# Pressure as a handle on the mean nearest-neighbour distance of Mg2Pb (antifluorite)

Let's find, for Mg2Pb (antifluorite), the pressure at which the mean nearest-neighbour distance is 2.92 Å, allowing 0.01 Å either way. The calculations are done with r2SCAN in VASP. The runs available to us cover 0, 1.5, 3 and 4.5 GPa, and nothing in between.

Starting with 0 GPa, the result is 2.95 Å.
We are too high at this point. The physics helps here: pressure usually brings the atoms closer together. So we move to 3 GPa, and that gives 2.89 Å.
From a linear estimate based on the last two runs, the target should be near 1.5 GPa, so the next run is at 1.5 GPa, the nearest available, giving 2.92 Å.
Here the result is inside the tolerance, and the search is done after three runs.